Which of 15 crystals of four elements has a formation energy of -1.3554 eV/atom, to within 0.1000 eV/atom? Calculations with SevenNet-0 in SevenNet, one candidate at a time, answer this.

We already have the volumes per atom of all the candidates from earlier work:

\begin{tabular}{lr}
\hline
candidate & volume per atom (Å³) \\
\hline
Cu7Ag2Sn2Bi (P3m1) & 16.338 \\
Ti2ZnCdO6 (R3) & 11.445 \\
Sr2TiPbO6 (I4/m) & 13.656 \\
NaSc2AgO4 (C2/m) & 12.452 \\
La2MgTiO6 (P2\_1/c) & 12.515 \\
Al4GaB3Sb8 (Cm) & 24.801 \\
Al2Ga3Sb2As3 (I-4m2) & 26.073 \\
AlCd3Ni3As (Pmm2) & 15.986 \\
Cd4SiSnO8 (F-43m) & 13.354 \\
Ti4Ni3PtGe4 (P-43m) & 15.932 \\
YSc2InN4 (P4/mmm) & 12.846 \\
Zn2Al3InO8 (Cm) & 10.831 \\
TaInSn2O6 (Fm-3m) & 14.040 \\
Ga2In4As5P (C2) & 26.967 \\
Sr2RuSnO6 (P4/mbm) & 13.185 \\
\hline
\end{tabular}

Earlier results for crystals of four elements show that those with a larger volume per atom mostly have a higher formation energy, which guides the choice.

The first candidate is La2MgTiO6, and its formation energy comes out as -3.3104 eV/atom.

Since the value is too low, a crystal with a larger volume per atom comes next. That is Al4GaB3Sb8, at 24.801 Å³, and it yields 0.1744 eV/atom.

The result is too high. Choosing a smaller volume per atom, we take AlCd3Ni3As, whose volume per atom is 15.986 Å³, and get -0.0425 eV/atom.

Too high, then, so we look for a smaller volume per atom and pick YSc2InN4 (12.846 Å³). The result is -1.3241 eV/atom.

This crystal is the one sought, which ends the search after four runs.